**Tuning the band gap of NaCNO (R3m) by share of Na replaced by Li**

Using VASP with r2SCAN, we search for the share of Na replaced by Li giving NaCNO (R3m) a band gap of 5.07 eV, within 0.03 eV. Before these calculations, the crystal structures were relaxed with PBE. We can run at 0, 33.3, 66.7 and 100 % only.

First, at 0 %: 4.89 eV. Because the first run already sat at one end of the range and came out too low, the search can only move to one side. With 33.3 %, the result is 4.99 eV. Next, a linear estimate: about 60 %. The nearest available setting is 66.7 %, and it gives 5.13 eV. No setting reaches the target. 33.3 % and 66.7 % are neighbours, and 5.07 eV lies between their results, yet neither falls within the tolerance. The closest is 66.7 %, with 5.13 eV, and a straight line between the two results meets the target at about 52 %.